Using r2SCAN+D3(BJ) in the unnamed plane-wave code, we calculate the minimum direct gap of candidates from a set of 12 crystals of space group P-6m2, one at a time, until one lies within 0.2 eV of 3.6 eV. The table below lists the formation energy of each candidate, taken from earlier calculations.

```
candidate	formation energy (eV/atom)
WTeSe	-0.32
K3Na3Bi2	-0.48
WMoSe2S2	-0.83
MoTeSe	-0.50
GaTlSeS	-0.46
SnSiO4	-2.14
InTe	-0.45
GaHgSeS	-0.31
InSe	-0.67
InS	-0.76
SiGeO4	-2.30
TiSiO4	-3.07
```

The choice is guided by what earlier results show for crystals of space group P-6m2: where the formation energy is higher, the minimum direct gap is mostly smaller. We start with WMoSe2S2, which gives 0.7 eV. Too low. We pick SiGeO4, whose formation energy is lower at −2.30 eV/atom, and obtain 5.1 eV. That is too high, so we move to a crystal with a higher formation energy: SnSiO4, at −2.14 eV/atom. It gives 3.6 eV. This is the crystal we were looking for, so the search stops here.